The target is a volume per atom of 25.15 Å³ for ZrSnSe3S (P3m1). A deviation of up to 0.06 Å³ is acceptable. We change the biaxial strain in the (0001) plane and calculate with SevenNet-l3i5+D3(BJ) in SevenNet. Only the following settings can be chosen for a run: -2.4, -1.2, 0, +1.2 and +2.4 %.

Let us start with 0 %. The result is 24.68 Å³. The current value is too low. Here the physics helps, since stretching a crystal usually gives it more volume. The next setting is therefore +1.2 %. It gives 24.98 Å³. Draw a straight line through the last two runs. It reaches the target at about +1.9 %. The nearest available setting is +2.4 %, which gives 25.27 Å³. No setting hits the target this time. The neighbours +1.2 % and +2.4 % give results on either side of 25.15 Å³. Neither is within the tolerance. The nearer one is +2.4 %, at 25.27 Å³. If we join the two results with a straight line, it reaches the target at about +1.9 %.

For reference, the following table collects all the runs in the order we made them.

| strain (%) | volume per atom (Å³) |
|---|---|
| 0 | 24.68 |
| 1.2 | 24.98 |
| 2.4 | 25.27 |